With r2SCAN in VASP 6.6.1, 11 films with (11-20) faces are calculated one at a time until a surface energy within 0.03 J/m² of 1.22 J/m² is found. The mean nearest-neighbour distance of each candidate is known from earlier calculations and is listed below.

| candidate | crystal structure | film | mean nearest-neighbour distance (Å) |
|---|---|---|---|
| Ga2In3As5(11-20) | R3m | 4.2 Å | 2.4786 |
| AlCu(11-20) | WC type | 6.9 Å | 2.4802 |
| MgTe(11-20) | wurtzite | 13.7 Å | 2.7561 |
| ZnCd2TeSe2(11-20) | P3m1 | 4.4 Å | 2.5173 |
| ZnSiN2(11-20) | P3m1 | 7.6 Å | 1.7596 |
| In2SbAs(11-20) | P3m1 | 6.7 Å | 2.6808 |
| Al4SbAs2P(11-20) | P3m1 | 8.2 Å | 2.4162 |
| Mg3HgSe2S2(11-20) | P3m1 | 8.3 Å | 2.4529 |
| GaAgO2(11-20) | R-3m | 9.0 Å | 1.9614 |
| TaNbCN(11-20) | P3m1 | 7.5 Å | 2.0947 |
| AlP(11-20) | NiAs type | 5.4 Å | 2.3793 |

The choice is guided by earlier results for films with (11-20) faces: in most of them, a larger mean nearest-neighbour distance is accompanied by a lower surface energy.

1. The search starts with GaAgO2(11-20), which gives 1.11 J/m².
2. Since the value lies below the target, ZnSiN2(11-20) is chosen for its smaller mean nearest-neighbour distance of 1.7596 Å. Its result is 1.21 J/m².

That identifies the crystal in question, and the search stops here.